This section seeks the pressure that brings the mean nearest-neighbour distance of Ge5Sn (Cm) to 2.4715 Å within 0.0010 Å, using a series of PBEsol calculations in GPAW 26.7.0. The set of settings at which calculations were possible is limited to 0, 0.5, 1, 1.5 and 2 GPa.

Calculated at 0 GPa, the value is 2.4896 Å.
Given that the present result is too high, and given that pressure usually brings the atoms closer together, the appropriate next setting is 0.5 GPa. It gives 2.4832 Å.
The last two results, joined by a straight line, indicate a setting of about 1.41 GPa. The next run uses the closest available value, 1.5 GPa, and gives 2.4710 Å.
This lies within the tolerance around the target of 2.4715 Å, and the search ends after three runs.

The following table gathers the runs described in this section, listed in the order in which they were performed.

```
pressure (GPa),mean nearest-neighbour distance (Å)
0,2.4896
0.5,2.4832
1.5,2.4710
```